## Determination of the pressure that gives HfTi2Pb3O9 (Cmmm) a specified lattice parameter a

The aim is to determine at which pressure the lattice parameter a of HfTi2Pb3O9 (Cmmm) reaches 5.57 Å, within 0.01 Å. This is addressed with calculations at the PBEsol level in the unnamed plane-wave code. Calculations are available only at 0, 3, 6 and 12 GPa.

At 3 GPa, the starting point, the calculation gives 5.60 Å. Because pressure usually shortens the lattice parameters, a value that is too high points to 6 GPa as the next setting. This run gives 5.57 Å. This is within the tolerance of the target, and the search ends here.